My target is a mean nearest-neighbour distance of 2.116 Å for Ag2O (Pn-3m), with a tolerance of 0.005 Å. I vary the share of O replaced by S and calculate each setting with SevenNet-l3i5+D3(BJ) in SevenNet. My runs are restricted to 0, 25, 50, 75 and 100 %.

My first calculation was at 0 %. The result is 2.073 Å.

First run: extreme setting, value too low. Remaining settings lie on one side. Run at 25 % gives 2.114 Å.

This meets the target within the tolerance, so I concluded the search after two runs.